We ask at which strain along [11-20] under uniaxial stress the mean nearest-neighbour distance of Si8GeC (R3m) reaches 2.2081 Å, within 0.0010 Å, and answer this with SevenNet-l3i5 calculations in SevenNet. Calculations are available only at the following settings: -4.5, -3, -1.5 and 0 %.

We begin at 0 %, where the calculation yields 2.2280 Å.

The current value is too high, and the physics offers a clear guide here: stretching a crystal usually moves its atoms apart. Following this, the search turns to -1.5 %, where the value is 2.2209 Å.

A linear estimate from the last two results places the target near -4.2 %. We therefore run at -4.5 %, the closest available setting, and obtain 2.2082 Å.

That result is close enough to the target, so no further runs are needed. In total the search took three runs.